The aim is to find the pressure at which LiZnPS4 (I-4) has a mean nearest-neighbour distance of 2.1484 Å, within 0.0009 Å. The runs were made with PBE in CP2K 2026.2. The choice is limited to 0, 0.5, 1 and 2 GPa, since these are the only settings at which runs can be made.

The result of the first run, at 0 GPa, is 2.1674 Å. Here the value is too high, and pressure usually brings the atoms closer together. This points to 1 GPa as the next setting, which yields 2.1574 Å. A straight line through the last two runs reaches the target at about 1.90 GPa. The nearest available setting is 2 GPa, which gives 2.1486 Å. The target, 2.1484 Å, is reached within the tolerance, so the search ends.